Search over the pressure for a desired maximum zone-centre phonon frequency without LO shift of CsCl (rock salt)

We want to find the pressure at which CsCl (rock salt) has a maximum zone-centre phonon frequency without LO shift of 146.0 cm⁻¹, allowing a tolerance of 2.0 cm⁻¹. The calculations use PBE+D3(BJ) in Quantum ESPRESSO 7.5. The calculations are restricted to the following settings: 0, 1, 2, 3 and 4 GPa.

At 0 GPa, the starting point, the result is 98.5 cm⁻¹. With the first run at the extreme setting and its value too low, there is no room to move outward. The search proceeds with 2 GPa and obtains 126.0 cm⁻¹. Based on a linear estimate through the last two runs, the target should lie at about 3.5 GPa. At 3 GPa, the nearest available setting, the result is 136.3 cm⁻¹. Drawing a straight line through the two most recent points gives roughly 3.9 GPa for the target. The closest setting we can use is 4 GPa, and it yields 145.4 cm⁻¹. This is within the tolerance, and the search ends with four runs in total.